The mean nearest-neighbour distance of AlBN2 (R3m) is to reach 1.6557 Å, within 0.0006 Å, by choice of the biaxial strain in the (0001) plane. Runs use PBE in VASP. No settings other than -1, -0.5, 0, +0.5 and +1 % are available for runs.

At 0 % the result is 1.6500 Å. The current value is too low. It is known that stretching a crystal usually moves its atoms apart. The next setting is therefore +0.5 %, giving 1.6530 Å. A linear estimate through the last two results gives about +0.95 %. Nearest available is +1 %: 1.6559 Å. This meets the target within the tolerance. The search ends after three runs.